**Finding the share of Ce replaced by Hf that gives CeO2 (fluorite) a chosen lattice parameter a**

At which share of Ce replaced by Hf does the lattice parameter a of CeO2 (fluorite) reach 5.023 Å, within 0.020 Å? We answer this with PBEsol calculations in VASP 6.6.1. Our calculations admit no settings other than 0, 25, 50, 75 and 100 %.

The first run, at 75 %, gives 5.115 Å. This value is too high, and one run does not tell us which way to go, so we add a second run at 50 %. It gives 5.211 Å.

The last two runs, joined by a straight line, point to roughly 99 %. We choose 100 %, the nearest available setting, and find 5.020 Å. This meets the target 5.023 Å within the tolerance and ends the search after three runs.